**Finding the thickness of a film with (11-20) faces that gives ZnSiN2 (R3m) a target surface energy**

We looked for the thickness of a film with (11-20) faces that brings the surface energy of ZnSiN2 (R3m) to 1.490 J/m² (tolerance 0.003 J/m²), calculating with LDA in VASP 6.6.1. Calculations can only be run at the following settings: 4.5, 6.1, 7.6 and 9.1 Å.

Starting at 6.1 Å, we obtain 1.495 J/m².

The value is above the target. With only one point the direction is unclear, so a second run at 9.1 Å was made, giving 1.418 J/m².

Since 6.1 Å and 9.1 Å bracket the target, the next run is at 7.6 Å, which gives 1.488 J/m².

This is close enough to 1.490 J/m², and the search ends after three runs.